We wish to know the pressure at which the minimum optical phonon frequency of Sb2Te2S (R3m) comes to 57.82 cm⁻¹, give or take 0.70 cm⁻¹. Calculations with PBE+D3(BJ), carried out in VASP, will settle the question. We are restricted to the settings 0, 1.5, 3 and 6 GPa, since runs are possible at these and at no others.

At 0 GPa the calculation gives 51.92 cm⁻¹. With the first run made at a limit of the range and its value too low, settings on only one side are left for consideration. 3 GPa is selected next. The result is 59.31 cm⁻¹.

The runs at 0 GPa and 3 GPa bracket the target. A run at 1.5 GPa, inside that interval, yields 55.96 cm⁻¹. No available setting meets the tolerance. The target, 57.82 cm⁻¹, falls between the results at the neighbouring settings 1.5 GPa and 3 GPa, and the nearer of them is 3 GPa, giving 59.31 cm⁻¹. Interpolating linearly between the two, we would reach the target at roughly 2.3 GPa.